# Biaxial strain in the plane normal to [111] as a route to a target volume per atom in PbTe (rock salt)

The aim is to find the biaxial strain in the plane normal to [111] at which PbTe (rock salt) has a volume per atom of 33.67 Å³, within 0.03 Å³. Each run is a PBEsol calculation in the unnamed plane-wave code. Runs can only be done at 0, +0.42, +0.83, +1.25 and +1.67 %.

Starting at 0 %, the calculation gives 33.42 Å³.

So far the result is too low. It is known that stretching a crystal usually gives it more volume. This points to +0.42 % as the next setting, which gives 33.55 Å³.

A straight line through the last two runs reaches the target at about +0.81 %. The nearest available setting is +0.83 %, which gives 33.68 Å³.

That lies within the tolerance around the target of 33.67 Å³. The search stops here.